The question was at which pressure the lattice parameter a of ZnCl2 (R-3m) reaches 3.5291 Å, to within 0.0020 Å. I've tried to answer it with PET-MAD-S 1.6+D3(BJ) calculations in UPET 0.3.1. The calculations can only be run at 0, 0.5, 1 and 1.5 GPa.

To begin with I did a run at 1 GPa and got 3.5190 Å.

So far the value had come out too low. As pressure usually shortens the lattice parameters, the sensible next step was 0.5 GPa, and that run gave 3.5292 Å.

That falls within the tolerance, so no further runs were needed.

Interpolating between the runs, exactly 3.5291 Å would be reached at about 0.505 GPa.